We search 10 crystals that contain strontium for a bulk modulus of 45.52 GPa, within 6.00 GPa. Each candidate is calculated in turn with LDA in the unnamed plane-wave code.

For each candidate, the formation energy is known from earlier work. The table collects these results.

```
candidate      structure  formation energy (eV/atom)
Sr2TiNbO6         P4/mmm                       -3.40
BaSrTiSnO6          Pmm2                       -3.04
SrCaSn2O6         P4/mmm                       -2.47
SrSeS                 Cc                       -1.47
Sr2TiBiO6         P4/mmm                       -2.69
Ba2SrCaTi4O12     I4/mmm                       -3.51
BaSrNb2O6          Fm-3m                       -3.23
SrSn2PbO6         P4/mmm                       -2.09
Sr4ICl7               Pm                       -2.66
BaSrHf2O6          Fm-3m                       -3.68
```

Among crystals that contain strontium, earlier results link a higher formation energy to a lower bulk modulus in most cases. This guides the search.

First comes SrSn2PbO6. Its result is 175.20 GPa. Too high. The next candidate should have a higher formation energy. SrSeS, at -1.47 eV/atom, gives 47.97 GPa. This is the crystal that was looked for. The search took two runs.